At which biaxial strain in the (100) plane does the volume per atom of CuAuSn2 (Pnnm) reach 21.3 Å³, within 0.1 Å³? Calculations with PBE in VASP 6.6.1 are used to answer this. Calculations are available at -1.5, 0, +1.5 and +3 % and at no other settings.

The search opens with a run at 0 %, which gives 21.7 Å³.
It is known that stretching a crystal usually gives it more volume. Given a value that is too high, the search turns to -1.5 %, where the result is 21.3 Å³.
Since this falls within the tolerance, the search is complete.